Target volume per atom for AlIn3As3N (P3m1) and the biaxial strain in the (0001) plane that yields it

This entry searches for the biaxial strain in the (0001) plane at which AlIn3As3N (P3m1) has a volume per atom of 23.0 Å³, within 0.1 Å³. All runs use PBEsol in the unnamed code. Runs are available only at -1.2, 0, +1.2 and +2.4 %.

The search starts at 0 %. The result is 23.4 Å³.

The value is too high, and stretching a crystal usually gives it more volume. So −1.2 % comes next. It gives 23.0 Å³.

That is close enough to 23.0 Å³. Search done after two runs.